Which strain along [010] under uniaxial stress gives Si2Ge3Sn (Imm2) a volume per atom of 22.12 Å³, to within 0.02 Å³? We find out by calculating with LDA in CP2K 2026.2. The runs are limited to -3, -2, -1 and 0 %, and nothing in between.

Our first try is at 0 %, and it comes out at 22.54 Å³. Right now we are too high. Here the physics helps: stretching a crystal usually gives it more volume. That points us to −2 %, which gives 22.27 Å³. If we draw a straight line through the last two points, it reaches the target near −3.1 %. We run the closest available setting, −3 %, and get 22.13 Å³. We are within the tolerance now, so we can stop. In total it takes three runs.

Below, the runs appear in the order we made them, each one as described above.

```
strain (%)	volume per atom (Å³)
0	22.54
-2	22.27
-3	22.13
```